At which biaxial strain in the (0001) plane does the volume per atom of NaInSe2 (R-3m) reach 24.1 Å³, within 0.1 Å³? This question is answered by calculations with SevenNet-l3i5 in SevenNet 0.13.0. Each run must use one of the following settings: -3.6, -2.4, -1.2 and 0 %.

We begin at 0 % and obtain 24.8 Å³.

The value obtained so far is too high. Since stretching a crystal usually gives it more volume, the next run uses −2.4 %, which gives 24.1 Å³. With this value the target of 24.1 Å³ is met within the tolerance, and the search is finished.